Which biaxial strain in the (0001) plane gives Al2PN (R3m) an in-plane stress of 3.425 GPa within 0.300 GPa? Calculations with PBE in Quantum ESPRESSO answer this. Only -1.5, -0.75, +0.75 and +1.5 % can be used as settings for the runs.

A first calculation at −1.5 % returns −3.259 GPa.
The search moves to +0.75 %, because the value is too low and more stretching needs more tensile stress. The result there is 1.692 GPa.
By a linear estimate, the target lies at about +1.54 %. The next run uses +1.5 %, the nearest available, and gives 3.285 GPa.
This is within the tolerance, so the search ends after three runs.